Which of 9 crystals of space group C222 has a shear modulus of 41.7 GPa, within 1.0 GPa? The shear modulus is calculated with SevenNet-0 in SevenNet, one candidate at a time. For each candidate, the formation energy is already known from previous calculations:

```
candidate    formation energy (eV/atom)
In6P5N                            −0.09
K4AuPd3Pb4                        −0.22
AlIn3Au2Sb6                       −0.09
Ga6P5N                            −0.32
AuPtSn8                           −0.21
Hf2CoNi3Si4                       −0.78
MgZn3Cd2O6                        −1.50
Al6P5N                            −0.67
Li4AuPd3Pb4                       −0.31
```

The choice of candidates is guided by a trend seen in earlier results for crystals of space group C222, in which a higher formation energy is mostly accompanied by a lower shear modulus.

1. Beginning with K4AuPd3Pb4, the shear modulus is found to be 10.7 GPa.
2. Since the value is too low, the next candidate should have a lower formation energy. Hf2CoNi3Si4, with −0.78 eV/atom, gives 41.9 GPa.

This is the crystal the search was meant to find, and it took two runs to reach it.